**Working out the pressure needed for a given lattice parameter a in Nb3CrMoN5 (P3m1)**

What we set out to find was the pressure that brought the lattice parameter a of Nb3CrMoN5 (P3m1) to 2.8575 Å within 0.0010 Å, using PBEsol calculations in VASP. Only the settings 0, 3, 6 and 9 GPa are admissible for the calculations.

Our first try was at 0 GPa, which came out at 2.8833 Å. At this point the value was too high. We knew that pressure usually shortens the lattice parameters, so we moved to 3 GPa, which gave 2.8742 Å.

The linear estimate from the last two runs put the target at about 8.5 GPa, so we went to 9 GPa, the nearest available setting. That gave 2.8569 Å. This was close enough to 2.8575 Å, so no further runs were needed.